This record addresses the following question: which of 10 crystals of four elements has a Young's modulus of 183.80 GPa, within 5.00 GPa? The Young's modulus is calculated for one candidate at a time with PET-OMat-S in UPET.

Values of formation energy from earlier calculations are available for all candidates and are shown here.

```
candidate    structure  formation energy (eV/atom)
LuYMgAl          F-43m                     -0.2678
LaYAl4Rh6       P6/mmm                     -0.8895
Al2Ga5InAs8         Pm                     -0.3424
ZnSiAsP             Cc                     -0.2559
ZrTiPt2Si2      Pmn2_1                     -1.0729
Mg3ZnC4N8         R-3m                     -0.5535
Ti2V2Si3Ge        Pmmm                     -0.3719
ZrTiSi3Ge         C222                     -0.4907
ZnCuTeS            R3m                     -0.2824
Al3In3P2N4          Cm                     -0.4017
```

Among crystals of four elements, a higher formation energy has mostly gone with a lower Young's modulus in earlier results, and the search uses this as a guide.

Calculated first, Al2Ga5InAs8 has a Young's modulus of 89.02 GPa.

Since the result is below target, LaYAl4Rh6 is chosen for its lower formation energy of -0.8895 eV/atom. It gives 180.46 GPa.

This value lies within the tolerance, which identifies the crystal sought. The search stops after two runs.